Which of the crystals of space group P6_3/mmc reaches a given shear modulus

Using PET-OMat-S in UPET, we work through 9 crystals of space group P6_3/mmc, one at a time, in search of a shear modulus of 14.9 GPa within 3.0 GPa. For each candidate, the volume per atom is already known from earlier calculations:

```
candidate,volume per atom (Å³)
Nb2AlN,14.26
TiRe2,16.39
GaInSe3,25.88
Al2Re,16.56
Co2Mo,12.01
ScN,13.62
HfCuSn,18.49
Zr4AlN3,14.34
Pt2Sn3,22.35
```

The choice follows a trend from earlier results for crystals of space group P6_3/mmc: where the volume per atom is larger, the shear modulus is mostly lower.

Our first calculation, for ScN, gives a shear modulus of 75.0 GPa.

The value exceeds the target, so we move to Pt2Sn3, whose volume per atom of 22.35 Å³ is larger. It gives 26.6 GPa.

The last two results, joined by a straight line, point to a volume per atom of about 24.46 Å³. Among the candidates left, GaInSe3 with 25.88 Å³ is nearest, and its result is 15.4 GPa.

With this value within the tolerance, the search has found its crystal after three runs.